This part asks at which thickness of a hydrogen-capped film with (11-20) faces the ionisation energy of SiGe (wurtzite) comes to 4.803 eV, with a tolerance of 0.030 eV. To answer this, calculations were run with PBE in Quantum ESPRESSO. Only a fixed set of settings is available for the runs, namely 5.9, 7.9, 9.9 and 11.9 Å.

A first run is made at 5.9 Å, and it gives 5.115 eV. Since the first result was too high and it came from the setting at the very end of the range, the search had to move in the only direction left. This led to 7.9 Å, which gave 4.812 eV. This meets the target of 4.803 eV within the tolerance, and the search ends.